## Selection of a crystal from films with (100) faces that contain nickel by its density of states near the Fermi level

The question is which of 9 films with (100) faces that contain nickel has a density of states near the Fermi level of 0.663 states/eV per atom, within 0.010 states/eV per atom. The density of states near the Fermi level is calculated with r2SCAN in VASP 6.6.1, one candidate at a time. Known values of the mean nearest-neighbour distance from earlier calculations are listed for all candidates.

```
candidate        crystal structure    film  mean nearest-neighbour distance (Å)
CoNiSi2(100)                  P2_1  13.2 Å                                 2.26
HfNi2Si2(100)               I4/mmm   3.7 Å                                 2.31
ZrNiP2(100)                 P4/nmm   3.6 Å                                 2.29
TiNiSiGe(100)               Pmn2_1   7.7 Å                                 2.41
NiIrSi2(100)                Pmn2_1   5.2 Å                                 2.29
Ti2NiIrSi2(100)             Pmn2_1   7.4 Å                                 2.37
Al3Ni2Ru(100)                 Cmmm   8.1 Å                                 2.47
ZnAl4Ni(100)                  I422  15.1 Å                                 2.45
La2InNi2(100)               P4/mbm   3.8 Å                                 2.52
```

Earlier results cover films with (100) faces that contain nickel. Within this group, the density of states near the Fermi level is mostly higher when the mean nearest-neighbour distance is larger. This trend guides the next choice.

The search starts with CoNiSi2(100). The calculated density of states near the Fermi level is 0.306 states/eV per atom. Too low. The next pick is Al3Ni2Ru(100), whose mean nearest-neighbour distance is larger, at 2.47 Å. It gives 0.531 states/eV per atom. The last result is too low. A crystal with a larger mean nearest-neighbour distance is next. This is La2InNi2(100), with a mean nearest-neighbour distance of 2.52 Å. It gives 0.664 states/eV per atom. This crystal is the one sought. The search ends after three runs.